Selecting crystals that contain cobalt by their maximum lasting d-shell moment: a worked example

This search goes through 14 crystals that contain cobalt to find one with a maximum lasting d-shell moment of 3.14 μB, within 0.10 μB. Candidates are calculated one by one with PBEsol+DMFT, using w2dynamics. The structures used here are not relaxed with the same method. They were relaxed earlier with r2SCAN. The DMFT results are for the paramagnetic state at 600 K.

From earlier calculations, the maximum instantaneous d-shell moment of every candidate is already known:

<table>
<tr><th>candidate</th><th>structure</th><th>max. instantaneous moment of a d shell (μB)</th></tr>
<tr><td>Al7Co5Pt2</td><td>P2/m</td><td>1.347</td></tr>
<tr><td>CoPtSiGe</td><td>Pmc2_1</td><td>1.337</td></tr>
<tr><td>MnCo</td><td>CsCl type</td><td>3.474</td></tr>
<tr><td>TiCoSi</td><td>P-62m</td><td>1.609</td></tr>
<tr><td>Mn2AlCo</td><td>F-43m</td><td>3.418</td></tr>
<tr><td>CoCu8</td><td>I4/mmm</td><td>1.682</td></tr>
<tr><td>TaAlCo2</td><td>Heusler</td><td>1.457</td></tr>
<tr><td>NbCo6Mo</td><td>P4/mmm</td><td>1.762</td></tr>
<tr><td>Co2SiGe3</td><td>Pn-3m</td><td>1.308</td></tr>
<tr><td>Al4CoCu</td><td>C2/m</td><td>1.341</td></tr>
<tr><td>LuGa5Co</td><td>P4/mmm</td><td>1.350</td></tr>
<tr><td>CoNi3</td><td>I4/mmm</td><td>1.784</td></tr>
<tr><td>Co3IrSi4</td><td>R3</td><td>1.323</td></tr>
<tr><td>CdCo2Si</td><td>P4/mmm</td><td>1.331</td></tr>
</table>

Earlier results for crystals that contain cobalt show that those with a larger maximum instantaneous d-shell moment mostly have a larger maximum lasting d-shell moment. This rule guides the choice of the next candidate.

First, LuGa5Co is calculated. The result is a maximum lasting d-shell moment of 0.07 μB.

To raise the result, we choose a larger maximum instantaneous d-shell moment. The candidate Mn2AlCo (3.418 μB) gives 3.16 μB.

This result is within the tolerance, so this is the crystal being sought.